In this part I wanted to find out at which pressure the band gap of Ba2SrTi3O9 (Cmmm) reaches 2.32 eV, within 0.01 eV. To answer this I ran calculations with PBE+U in SIESTA. Before these calculations, I had relaxed the crystal structures with r2SCAN. The settings available to me were 0, 4, 8, 12 and 16 GPa, and no others.

My first run, at 8 GPa, gave 2.29 eV. Since the result was too low and a single run did not show the direction, I ran a second calculation at 4 GPa, which gave 2.25 eV.

I drew a straight line through my last two results, which crosses the target near 11.0 GPa. The nearest setting available was 12 GPa, giving 2.33 eV. Since this lies within the tolerance, I took it as the final result and stopped.